Using PBE+D3(BJ) in VASP 6.6.1, I looked for the biaxial strain in the (0001) plane at which the strain normal to the plane of In4Se3S (P3m1) equals 1.53 % to within 0.20 %. Only the following settings could be computed: -2, -1, +1 and +2 %.

I began with +2 %, which gives −1.74 %. So far the value was too low. It is well established that a crystal that is stretched in a plane usually gets thinner across it, so the next setting to try was +1 %, and it gave −0.81 %. Right direction, not far enough. The next run, at −2 %, gives 1.53 %. Since this is within the tolerance, there was no need for another run.